Among crystals that contain lead: a crystal with a target formation energy

A formation energy of −0.52 eV/atom is wanted, within 0.09 eV/atom. The candidates are 11 crystals that contain lead. Each is calculated in turn, with PBEsol in CP2K 2026.2.

Earlier calculations give the following values of volume per atom for the candidates.

| candidate | structure | volume per atom (Å³) |
|---|---|---|
| Zr2Pb3O7 | I4/mmm | 15.31 |
| CaNb2PbO6 | Amm2 | 12.87 |
| Hf2Pb3O7 | I4/mmm | 14.82 |
| TiNbPb2O6 | P4/mmm | 12.92 |
| LiPb | Fd-3m | 25.80 |
| Cs2SnPbCl6 | P4/mmm | 35.57 |
| Pb4TeSeS2 | P2/m | 29.45 |
| LiPb | CsCl type | 22.72 |
| SiGe3Pb2 | P3m1 | 28.19 |
| Sn5PbSe6 | C2/m | 27.82 |
| Ni3PbS4 | Pmmm | 18.43 |

Among crystals that contain lead, a larger volume per atom has mostly been found together with a higher formation energy. The choice of candidates is guided by this. For Zr2Pb3O7, taken first, a formation energy of −2.26 eV/atom is found. The value is too low. The next candidate, Sn5PbSe6, has a larger volume per atom (27.82 Å³). For it, −0.48 eV/atom is obtained. This is the crystal that was looked for, and the search ends.